I looked for the biaxial strain in the (110) plane that brings the Fermi velocity of Mg2AgPd (P4/mmm) to 9.392 ×10⁵ m/s, within 0.010 ×10⁵ m/s, using PBE in FLEUR MaX-R8.1. For reference, the setup only allows runs at 0, +1.2, +2.4 and +3.6 %.

First run: 0 %, giving 9.583 ×10⁵ m/s.

That first value was too high, and because it came from the setting at the edge of the range, there's just one direction left to try. +2.4 % came next and gave 9.411 ×10⁵ m/s.

That moved the right way but not far enough, so the next run is further on, at +3.6 %. It gives 9.357 ×10⁵ m/s.

No setting hits the target here. +2.4 % and +3.6 % are neighbours, and 9.392 ×10⁵ m/s lies between their results, but neither lands within the tolerance. The closest is +2.4 %, with 9.411 ×10⁵ m/s. A straight line between the two results reaches 9.392 ×10⁵ m/s at about +2.8 %.